At which biaxial strain in the (001) plane does the mean nearest-neighbour distance of Ba2GeSnO6 (P4/mmm) come to 2.1204 Å, within 0.0010 Å? Calculations with rSCAN in VASP 6.6.1 answer this. Runs are available only at the following settings: -1.2, 0, +1.2 and +2.4 %.

At 0 %, the starting point, the result is 2.1296 Å.

At this point the value is too high. We know that stretching a crystal usually moves its atoms apart. Following that, the next choice is −1.2 %, and the result is 2.1207 Å.

That is within the tolerance, so the search ends here.